# Selecting crystals that contain barium by their linear thermal expansion coefficient at 300 K

The aim was to find which of 14 crystals that contain barium has a linear thermal expansion coefficient at 300 K of 11.4 ×10⁻⁶/K, within 0.4 ×10⁻⁶/K. Candidates were calculated one after another using PBEsol in VASP.

The table below lists the bulk modulus of each candidate, taken from earlier calculations.

| candidate | structure | bulk modulus (GPa) |
|---|---|---|
| BaCd2As2 | P-3m1 | 51.48 |
| BaMg2BiAs | C2/m | 41.17 |
| BaIF | P4/nmm | 33.79 |
| BaO | NiAs type | 76.60 |
| BaSr3Te4 | Pm-3m | 34.61 |
| BaMg2 | P6_3/mmc | 23.20 |
| BaSr2Hg3 | P-3m1 | 31.34 |
| BaAlSiH | P3m1 | 53.49 |
| BaAgSb | P6_3/mmc | 45.61 |
| BaPd | Cmcm | 35.42 |
| BaSrCu4O4 | I-4m2 | 79.78 |
| BaMg2Bi2 | P-3m1 | 35.38 |
| BaPb | Cmcm | 28.21 |
| Ba2RuH6 | Fm-3m | 45.17 |

For crystals that contain barium, earlier results indicate that the linear thermal expansion coefficient at 300 K is mostly smaller where the bulk modulus is higher. The choice of candidates follows this trend.

We started with BaMg2BiAs, which gave 13.8 ×10⁻⁶/K. To lower the result, the next candidate needed a higher bulk modulus. BaCd2As2, with 51.48 GPa, gave 14.3 ×10⁻⁶/K. With BaCd2As2, the result moved away from the target. This shows that the bulk modulus is not the whole story. To lower the result, the next candidate needed a higher bulk modulus. BaAlSiH, with 53.49 GPa, gave 11.4 ×10⁻⁶/K. It is therefore the crystal that was looked for. The search required three runs.